### Tuning the volume per atom of TaW2MoS8 (Pmm2) through the strain along [100] under uniaxial stress

The question was at which strain along [100] under uniaxial stress the volume per atom of TaW2MoS8 (Pmm2) reached 18.044 Å³, within 0.020 Å³. We answered it with r2SCAN+rVV10 calculations in VASP 6.6.1. We could run the calculations at -3, -2, -1 and 0 % and at no other settings.

A first run at −2 % came out at 18.160 Å³. We had a value that was too high. The physics was clear: stretching a crystal usually gives it more volume. So −3 % came next. Its result was 18.040 Å³. The target was 18.044 Å³, and this result fell within the tolerance. The search ended.